Goal: an ionisation energy of 5.220 eV, with a tolerance of 0.100 eV. Candidates: 12 films with (11-20) faces. Method: LDA in Quantum ESPRESSO, one crystal per run. Candidates and their band gap, from earlier calculations:

| candidate | crystal structure | film | band gap (eV) |
|---|---|---|---|
| RbLaF4(11-20) | R-3m | 6.2 Å | 5.722 |
| Mg3ZnO4(11-20) | P3m1 | 4.8 Å | 2.343 |
| VTl2CS(11-20) | P-6m2 | 3.4 Å | 0.200 |
| AlGaPN(11-20) | P3m1 | 5.2 Å | 1.451 |
| YSc2AlN4(11-20) | R3m | 7.9 Å | 0.560 |
| ZnHgTeSe(11-20) | R3m | 4.2 Å | 1.719 |
| MgGaInO4(11-20) | R3m | 5.0 Å | 1.701 |
| Al2Ga2InAs5(11-20) | R3m | 8.1 Å | 0.970 |
| GaAlN2(11-20) | P3m1 | 7.8 Å | 2.191 |
| Hg2TeSe(11-20) | P3m1 | 6.6 Å | 0.994 |
| RbScO2(11-20) | R-3m | 9.6 Å | 2.568 |
| La2AlGaO6(11-20) | R-3 | 5.4 Å | 3.290 |

Among films with (11-20) faces, those with a larger band gap mostly have a higher ionisation energy, according to earlier results. The choice follows that.

The first candidate is AlGaPN(11-20). Its ionisation energy comes out as 5.540 eV.

Above target, so Hg2TeSe(11-20) is chosen for its smaller band gap of 0.994 eV. It yields 5.474 eV.

The last result is above the target, so the search moves to a smaller band gap. YSc2AlN4(11-20), with 0.560 eV, gives 3.484 eV.

Linear estimate from the last two results: a band gap near 0.939 eV. Of the remaining candidates, Al2Ga2InAs5(11-20), at 0.970 eV, comes nearest. Result: 5.285 eV.

That matches 5.220 eV within the tolerance, so this is the crystal.